Which biaxial strain in the (001) plane brings In4SbP3 (P-43m) to the set mean nearest-neighbour distance

This search looks for the biaxial strain in the (001) plane that brings the mean nearest-neighbour distance of In4SbP3 (P-43m) to 2.587 Å, within 0.001 Å, using LDA in VASP. The settings open to us are limited to 0, +0.8, +1.6 and +2.4 %.

The first run, at +2.4 %, gives 2.592 Å. Next run: +1.6 %, chosen because the value is too high and stretching a crystal usually moves its atoms apart. It gives 2.587 Å. Target reached within the tolerance after two runs, so no further runs are needed.